Finding a target formation energy among crystals of space group Pmmm

Question for this entry: which of the 9 crystals of space group Pmmm reaches a formation energy of -3.12 eV/atom (within 0.10 eV/atom)? Each candidate gets its own LDA calculation in SIESTA. Here is the mean nearest-neighbour distance of each candidate, as known from earlier work:

```
candidate   mean nearest-neighbour distance (Å)
Ti3NbSi4                                   2.57
Al3CoRu2                                   2.50
Al3NiRu2                                   2.50
Ag3Pt                                      2.78
TaNbO4                                     2.00
LiSbS2                                     2.43
NiCuPdSn                                   2.63
KNaTaNbO6                                  2.13
ZrTi2PdSi4                                 2.60
```

Earlier results for crystals of space group Pmmm show that those with a larger mean nearest-neighbour distance mostly have a higher formation energy. I use this to choose the next candidate.

The first candidate is ZrTi2PdSi4, and its formation energy comes out as -0.57 eV/atom. That is too high, so next is a crystal with a smaller mean nearest-neighbour distance: TaNbO4, at 2.00 Å. It gives -3.11 eV/atom. That matches -3.12 eV/atom within tolerance, so I have my crystal.